For BN (wurtzite), the biaxial strain in the (0001) plane is adjusted until the volume per atom comes to 6.05 Å³, within 0.01 Å³. The volume per atom is calculated with PET-OMAD-S in UPET 0.3.1. Runs are available only at -0.75, 0, +0.75 and +1.5 %.

The first run, at 0 %, gives 5.88 Å³. So far the result is too low. Because stretching a crystal usually gives it more volume, the search moved to +0.75 %. That run gave 5.96 Å³.

A linear estimate from the last two runs puts the target near +1.59 %. The closest setting is +1.5 %, which gives 6.05 Å³. This is within the tolerance of the target, so the search stops.